To find the biaxial strain in the (001) plane giving LaTaO4 (Pbca) a density of 7.82 g/cm³ (tolerance 0.02 g/cm³), a series of r2SCAN calculations was run in the unnamed plane-wave code. Permitted settings for the runs: -2.4, -1.2, 0, +1.2 and +2.4 %.

A first calculation at 0 % yields 7.67 g/cm³. The last value is too low. Because stretching a crystal usually lowers its density, the search moves to -2.4 %. The result there is 7.82 g/cm³. This meets the target of 7.82 g/cm³ within the tolerance, and the search stops here.